At which strain along [001] under uniaxial stress does the density of SiGe2Sn (P-4m2) reach 4.687 g/cm³, within 0.004 g/cm³? This is determined here through PBE calculations in VASP 6.6.1. Only the settings 0, +1.2, +2.4 and +3.6 % are accessible to the calculations.

Starting at 0 %, the value obtained is 4.715 g/cm³. At this stage the result is too high. It is known that stretching a crystal usually lowers its density. The search therefore moves to +1.2 %, where the value is 4.688 g/cm³. With 4.688 g/cm³ at +1.2 %, the requirement is satisfied. In all, two runs were made.